### Finding a crystal with a chosen effective electron mass among crystals that contain zinc

Among 15 crystals that contain zinc, the aim is to find one whose effective electron mass is 0.122 mₑ, within 0.010 mₑ. Each candidate is calculated in turn with PBEsol using VASP.

The following values of band gap come from earlier calculations on the candidates.

```json
[
  {"candidate": "Zn3Be3Te2Se3S (P31m)", "band gap (eV)": 1.921},
  {"candidate": "MgZnSiO4 (I2_12_12_1)", "band gap (eV)": 3.385},
  {"candidate": "Zn6Te2Se3S (P3m1)", "band gap (eV)": 0.371},
  {"candidate": "Mg3ZnGe2O8 (R-3m)", "band gap (eV)": 2.340},
  {"candidate": "Mg3Zn3Al4N8 (C2)", "band gap (eV)": 1.883},
  {"candidate": "Mg5Zn3Cd2Te10 (Pm)", "band gap (eV)": 1.298},
  {"candidate": "ZnCd3Se2S2 (Pmm2)", "band gap (eV)": 0.770},
  {"candidate": "Mg2Zn3Cd3O8 (Pm)", "band gap (eV)": 0.497},
  {"candidate": "Mg3ZnSe4 (C2/m)", "band gap (eV)": 0.824},
  {"candidate": "MgZn3Cd4Te5Se3 (Pm)", "band gap (eV)": 0.633},
  {"candidate": "Ba2ZnH6 (I4/mmm)", "band gap (eV)": 1.407},
  {"candidate": "Mg4ZnO5 (Immm)", "band gap (eV)": 3.202},
  {"candidate": "MgZnCo4O8 (F-43m)", "band gap (eV)": 0.634},
  {"candidate": "ZnIn2Te4 (I-4)", "band gap (eV)": 0.846},
  {"candidate": "Sc2Zn2AlGaO8 (Pm)", "band gap (eV)": 2.736}
]
```

In earlier results for crystals that contain zinc, band gap and effective electron mass have mostly risen together, a larger band gap going with a larger effective electron mass. This helps decide which candidate to try.

1. First, MgZnSiO4 is calculated. Its effective electron mass is 0.371 mₑ.
2. That is too high, so a crystal with a smaller band gap comes next: Mg3Zn3Al4N8, whose band gap is 1.883 eV. It gives 0.224 mₑ.
3. A linear estimate places the target at a band gap of about 0.841 eV. The nearest candidate still available is ZnIn2Te4, with 0.846 eV, and its result is 0.085 mₑ.
4. By a linear estimate from the last two results, the target lies near a band gap of 1.122 eV. The closest remaining candidate is Mg5Zn3Cd2Te10 (1.298 eV), which gives 0.119 mₑ.

With this result the target is met, and the search among the crystals is complete.